The aim is the share of Mo replaced by W at which NbMo2 (CdI2 type) has a density of 12.356 g/cm³, to within 0.300 g/cm³. Calculations use PET-MAD-S 1.6 in UPET. Only the settings 0, 25, 50, 75 and 100 % are available for calculation, and no values in between can be run.

The search begins at 100 %, with a result of 15.339 g/cm³. The search began at the limit of the available settings, and the result there was too high. With only one direction left open, the next run took 50 % and returned 12.482 g/cm³. That result is within the tolerance, and the search stops after two runs.